## Search over pressure for a target volume per atom in NbPt3Se2S6 (P2/m)

At what pressure does the volume per atom of NbPt3Se2S6 (P2/m) come to 17.425 Å³, within 0.100 Å³? To answer this, we ran calculations with PBE+D3(BJ) in GPAW at a sequence of settings. The set of settings we were able to run comprises 0, 2, 4, 6 and 8 GPa and nothing else.

We began at 6 GPa and obtained 17.011 Å³.

Since pressure lowers the volume per atom, and the value found so far was too low, the search shifted to 2 GPa, where the result was 17.977 Å³.

A linear estimate from the latest two points places the target at roughly 4.3 GPa, and the run at the nearest setting, 4 GPa, returned 17.445 Å³.

This lies within the tolerance, so the search ended here after three runs.